Here's the question: at which strain along [001] under uniaxial stress does the transverse strain of RhRu2 (C2/c) reach −0.7 %, to within 0.1 %? We answer it with PET-OMat-S calculations in UPET. The runs available to us cover -2.4, -1.2, +1.2 and +2.4 %, and nothing in between.

The first run, at −2.4 %, gives 0.7 %. With the value too high, and given that a crystal that is stretched in one direction usually shrinks across it, the next setting to try is −1.2 %. It gives 0.3 %. The last step helped, but only partly, so we push on to +1.2 % and get −0.3 %. Put a straight line through the last two results and it crosses the target around +2.8 %. The closest setting on offer is +2.4 %, which gives −0.7 %. So we are within the tolerance of the target and can stop here.